Runs with PET-OMAD-S in UPET were made to find the share of Rb replaced by Cs at which RbBr (rock salt) had a mean nearest-neighbour distance of 3.42 Å, within 0.01 Å. The set of settings at which runs could be made was restricted to 0, 25, 50, 75 and 100 %.

At 25 %, the first run gave 3.47 Å. The value was above the target. Since one run gave no direction, a second run followed at 50 %, giving 3.52 Å.

As the result had moved away from the target, the direction was reversed and 0 % was tried. It gave 3.42 Å. This met the tolerance, and no further runs were needed. In total, three runs were made.

The table below lists every run described above, in the order in which it was carried out.

```
share replaced (%),mean nearest-neighbour distance (Å)
25,3.47
50,3.52
0,3.42
```